This section follows a search for the pressure that brings the mean nearest-neighbour distance of Zr8Mo4CN3 (P-3m1) to 2.4172 Å, with a tolerance of 0.0030 Å, based on r2SCAN runs in the unnamed code. Runs are available at 0, 4, 8 and 16 GPa and at no other settings, which means the setting in question can only be one of these.

Starting at 0 GPa, the calculation gives 2.4481 Å. It is known that pressure usually brings the atoms closer together. With the current value too high, this pointed the search toward 8 GPa, and the run there gave 2.4164 Å. That is close enough to 2.4172 Å to fall within the tolerance, and no further runs were needed.